Which of 11 crystals of space group C2/m has a shear modulus of 59.8 GPa, within 4.0 GPa? The shear modulus is calculated with SevenNet-l3i5 in SevenNet, one candidate at a time.

Volume per atom for each candidate, from earlier calculations:

```
candidate      volume per atom (Å³)
Si6GeSnO16                      8.7
Y4PClO4                        17.5
Sc4AlGaN6                      10.7
Ti7NbN8                         9.8
Ni3Bi4                         21.2
ZrHfCo2Ni2Si4                  13.6
Pb7Se2S5                       27.9
HfRuPb2O6                      13.4
Co2NiSn2S2                     16.0
AgPt2Ir                        15.9
Co5Cu                          11.0
```

For crystals of space group C2/m, a larger volume per atom has mostly gone with a lower shear modulus in earlier results. This guides the choice here.

Began with Sc4AlGaN6 and got 92.9 GPa.

Result above target. Next candidate ZrHfCo2Ni2Si4, whose volume per atom of 13.6 Å³ is larger. It gives 58.4 GPa.

Match found: this is the crystal that was looked for. Search closed.